Finding the biaxial strain in the (0001) plane that gives Si5GeN8 (R-3m) the right density

This search looks for the biaxial strain in the (0001) plane that brings the density of Si5GeN8 (R-3m) to 4.740 g/cm³, to within 0.010 g/cm³, using PBEsol in VASP 6.6.1. Runs are available at -3, -2, -1 and 0 % and at no other settings.

Starting at 0 %, the calculation returns 4.498 g/cm³. It is known that stretching a crystal usually lowers its density. Since the value found so far is too low, the search shifts accordingly to -1 %, where the result is 4.577 g/cm³.

On a linear estimate, the target lies at about -3.1 %. The nearest setting that can be used is -3 %, and it gives 4.742 g/cm³. This is within the tolerance of the target value, so no further runs are needed.